**Finding a crystal with a set formation energy among crystals of three elements**

Which of 12 crystals of three elements has a formation energy of -0.2460 eV/atom, within 0.0500 eV/atom? The search answers this by calculating one candidate at a time with PBEsol in Quantum ESPRESSO. The following table gives the mean nearest-neighbour distance of each candidate. The values come from earlier calculations.

\begin{tabular}{lrr}
\hline
candidate & structure & mean nearest-neighbour distance (Å) \\
\hline
Zn2SeS & P3m1 & 2.35 \\
TiWSi2 & Pmc2\_1 & 2.48 \\
CoNiRu & C2/m & 2.45 \\
TaNbSe5 & I4mm & 2.42 \\
Zr3Si3N8 & R-3m & 1.97 \\
Co2Pt3Si10 & I4/mmm & 2.37 \\
ScIn2N3 & Immm & 2.27 \\
Al3AsP2 & P3m1 & 2.38 \\
CoNiCu2 & I-4m2 & 2.48 \\
Ga4PN3 & P-43m & 2.03 \\
PdPt3Mo2 & Pmm2 & 2.71 \\
Mg2ZnO3 & I4/mmm & 2.11 \\
\hline
\end{tabular}

Within crystals of three elements, the formation energy is mostly higher where the mean nearest-neighbour distance is larger. This rule from earlier results directs the search.

Candidate 1 is Zn2SeS, with a formation energy of -0.7291 eV/atom. This is below the target. The next crystal is CoNiCu2, whose mean nearest-neighbour distance of 2.48 Å is larger. It gives 0.1258 eV/atom. A linear estimate from the last two results gives a mean nearest-neighbour distance of about 2.42 Å. The closest remaining candidate is TaNbSe5, with 2.42 Å. Its result is -0.2181 eV/atom. The target of -0.2460 eV/atom is reached within the tolerance. This crystal is the answer, found after three runs.